At what strain along [001] under uniaxial stress does FeNi (P4/mmm) reach a volume per atom of 10.75 Å³, to within 0.01 Å³? Calculations with PBEsol in SIESTA 5.4.2 can settle this. For this one, runs can be done at -2.4, -1.2, 0, +1.2 and +2.4 % and nowhere in between.

I started at 0 %, which gives 10.80 Å³. At this point the result is too high. The physics helps here: stretching a crystal usually gives it more volume. So -2.4 % is the sensible next step, and it returns 10.71 Å³. Drawing a straight line through the last two points puts the target near -1.3 %. The closest setting I can use is -1.2 %, and it gives 10.74 Å³. The result is within the tolerance around the target, which ends the search after three runs.

Below is a summary of every calculation mentioned above, listed in the order it was done.

```
strain (%)  volume per atom (Å³)
0                          10.80
-2.4                       10.71
-1.2                       10.74
```